Using r2SCAN in GPAW, runs at several settings of biaxial strain in the (001) plane are made until the minimum direct gap of Na2ZnSiO4 (Pc) lies within 0.020 eV of 3.995 eV. Runs can be done only at -2.4, -1.2, 0, +1.2 and +2.4 %.

A first calculation at 0 % yields 4.088 eV.

Since the value is too high and a single run gives no direction, a second run follows at +1.2 %, with 4.002 eV.

With 4.002 eV at +1.2 %, the target of 3.995 eV is met after two runs.